The aim here is to find the biaxial strain in the (0001) plane at which the volume per atom of CoRu4 (R-3m) reaches 13.8 Å³, within 0.1 Å³. This is done with calculations using PBE in VASP. Only a fixed set of settings is available for the runs, namely -2.4, -1.2, 0, +1.2 and +2.4 %.

The search starts at 0 %, where the result is 13.3 Å³.

The current result is too low. From physics it is known that stretching a crystal usually gives it more volume. Following this, the next run used +2.4 % and gave 13.8 Å³.

With this value inside the tolerance, the search is finished.